We look among 13 crystals of space group Cm for a band gap of 0.905 eV, within 0.040 eV. The band gap is computed for a single candidate at a time, using r2SCAN+D4 in VASP 6.6.1. Before these calculations, the structures had been relaxed with r2SCAN+D3(BJ). The mean atomic mass of every candidate is already known. The table lists it.

```
candidate     mean atomic mass (u)
GaIn3Te2SeS                  97.55
Bi5SbTe8S                   147.97
BiSb3Te5Se                  129.12
Ga4Te2SeS                    80.64
AlInSe2                      74.94
In2SeS                       85.17
Ga6Se5S                      70.44
GaSb3Te2SeS3                 86.54
Al6Se5S                      49.07
In4Te2SeS                   103.19
Bi5SbTe4S5                  122.49
Bi2Sb4Te8Se                 133.65
In6Se5S                      92.99
```

For crystals of space group Cm, earlier results point one way. When the mean atomic mass is higher, the band gap is mostly smaller. That helps decide which candidate to try. Al6Se5S comes first. It gives 1.551 eV. The result is above the target. We turn to a crystal with a higher mean atomic mass: GaSb3Te2SeS3, at 86.54 u. Its result is 0.514 eV. A straight line through the last two results puts the target at a mean atomic mass of about 72.41 u. Of the crystals left, Ga6Se5S comes closest, at 70.44 u. It gives 1.530 eV. A linear estimate puts the ideal mean atomic mass at about 80.34 u. Among those left, Ga4Te2SeS is nearest with 80.64 u. It gives 0.887 eV. This is the crystal the search was looking for.